### Matching a set band gap within a group of crystals of space group P-4m2

Which of 10 crystals of space group P-4m2 has a band gap of 1.694 eV, within 0.080 eV? The band gap is calculated for one candidate at a time, with PW91 in PySCF. Structure relaxation was done earlier, with PBEsol. For all candidates, the mean atomic mass is known in advance. The values are as follows.

| candidate | mean atomic mass (u) |
|---|---|
| Ga2SbAs | 84.0 |
| GaAlN2 | 31.2 |
| Gd2AuSn4 | 140.9 |
| Gd2AuBi4 | 192.5 |
| GaAlP2 | 39.7 |
| AlInP2 | 50.9 |
| GaAlAs2 | 61.6 |
| GaAlSb2 | 85.1 |
| ScNbO4 | 33.6 |
| Bi2I2NCl | 120.2 |

Earlier results for crystals of space group P-4m2 suggest a rule. A higher mean atomic mass mostly comes with a smaller band gap. Candidates were chosen with this in mind.

Gd2AuBi4 is calculated first. Its band gap comes out as 0.000 eV. This is too low. A crystal with a lower mean atomic mass is next. This is GaAlSb2, with a mean atomic mass of 85.1 u. It gives 0.660 eV. The result is below the target. So the next candidate has a lower mean atomic mass: GaAlN2, at 31.2 u. It gives 2.796 eV. From the last two results, a linear estimate gives a mean atomic mass of about 59.0 u. The next candidate is GaAlAs2, with 61.6 u. It gives 1.125 eV. By a linear estimate, the target lies at a mean atomic mass of about 51.2 u. The nearest candidate left is AlInP2 (50.9 u). It gives 1.660 eV. The crystal meets the condition. The search took five runs.